## Control of mean nearest-neighbour distance in AlGa4InP6 (R3) by biaxial strain in the (0001) plane

The aim is to find the biaxial strain in the (0001) plane at which AlGa4InP6 (R3) has a mean nearest-neighbour distance of 2.4114 Å, within 0.0020 Å. The mean nearest-neighbour distance is calculated with MACE-MPA-0 in MACE 0.3.16. Calculations are available only at -2, -1, 0, +1 and +2 %.

The first run, at 0 %, gives 2.4021 Å. It is known that stretching a crystal usually moves its atoms apart. With the value so far too low, the search moves to +2 %, which yields 2.4191 Å.

A straight line through the two latest runs meets the target at roughly +1.1 %. The next run is therefore at +1 %, the nearest available setting, giving 2.4118 Å. The result lies within the tolerance, so the search stops here.